We ask at which pressure the phonon-limited resistivity at 300 K of TiAl (P4/mmm) reaches 17.8 μΩ cm, within 0.2 μΩ cm, and answer this with PBEsol calculations in the unnamed plane-wave code. Calculations are available only at the following settings: 0, 5, 10, 15 and 20 GPa.

A first calculation at 20 GPa gives a value of 15.9 μΩ cm. A value that is too low at the very end of the range leaves only one direction open. The search accordingly moves to 15 GPa, where the result is 16.5 μΩ cm. From a linear estimate based on the last two runs, the target should lie near 4.2 GPa. A run at the nearest available setting, 5 GPa, gives 18.3 μΩ cm. A straight line through the last two runs reaches the target at about 7.8 GPa. The nearest available setting is 10 GPa, which gives 17.2 μΩ cm. The search ends without a suitable setting. The target, 17.8 μΩ cm, falls between the results for 5 GPa and 10 GPa, two adjacent settings, and neither lies within the tolerance. The nearer result is that of 5 GPa, at 18.3 μΩ cm. Interpolating linearly between them suggests the target would be reached near 7.3 GPa.